Finding the strain along [1-100] under uniaxial stress that gives NaCrSe2 (R-3m) a target uniaxial stress

At which strain along [1-100] under uniaxial stress does the uniaxial stress of NaCrSe2 (R-3m) reach -1.28 GPa, within 0.10 GPa? Calculations with MACE-MPA-0 in MACE answer this. Calculations are available only at the following settings: -1.5, -0.75, +0.75 and +1.5 %.

We start at -0.75 % and obtain -0.62 GPa. The value so far is too high. Since more stretching needs more tensile stress, the next run moves to -1.5 %, which gives -1.26 GPa. The result is close enough to the target of -1.28 GPa, and the search stops here.